### Screening crystals that contain aluminium for a target longitudinal speed of sound

Which of 10 crystals that contain aluminium has a longitudinal speed of sound of 5.990 km/s, within 0.200 km/s? We calculate the longitudinal speed of sound for one candidate at a time with PBEsol in Quantum ESPRESSO 7.5.

The following table lists the volume per atom for each candidate, taken from earlier calculations.

```
candidate    structure  volume per atom (Å³)
LaAlSi          I4_1md                22.209
Al2Ru3Mo3          R32                14.294
Al3Ga2As3P2        R3m                21.784
AlInHgSe4          I-4                26.951
Al2GaSb2As       I-4m2                26.695
YAl2GaN4         P-42m                12.392
Al2CS            I-42d                15.180
Sc3AlN4           Imm2                12.348
Li4Al4SiGe3      P-43m                17.420
Sc3AlN4           C2/m                10.476
```

Earlier results for crystals that contain aluminium show that those with a larger volume per atom mostly have a lower longitudinal speed of sound. This guides the choice of the next candidate.

We start with Al2Ru3Mo3, which gives 6.298 km/s. Too high, so we turn to Al2CS, whose volume per atom of 15.180 Å³ is larger. It gives 8.774 km/s. Contrary to the rule of thumb, Al2CS lands further from the target, which shows that the volume per atom is not the only factor. We continue. Since the value is too high, the next choice is LaAlSi, with a larger volume per atom of 22.209 Å³. The calculation returns 5.825 km/s. The search therefore ends with this crystal as the one sought.